### Search over pressure for a target Fermi velocity in Au (fcc)

Using VASP with PBEsol, we look for the pressure at which the Fermi velocity of Au (fcc) comes to 13.50 ×10⁵ m/s, to within 0.01 ×10⁵ m/s. At settings other than 0, 2, 4 and 6 GPa, no runs can be done.

Starting at 0 GPa yields 13.36 ×10⁵ m/s. With the first run at a limit of the range and its value too low, the remaining choices all lie on one side. The run at 4 GPa yields 13.45 ×10⁵ m/s. Drawing a straight line through the last two points puts the target near 6.2 GPa, so 6 GPa comes next and gives 13.50 ×10⁵ m/s. The target of 13.50 ×10⁵ m/s is met within the tolerance, and the search is complete after three runs.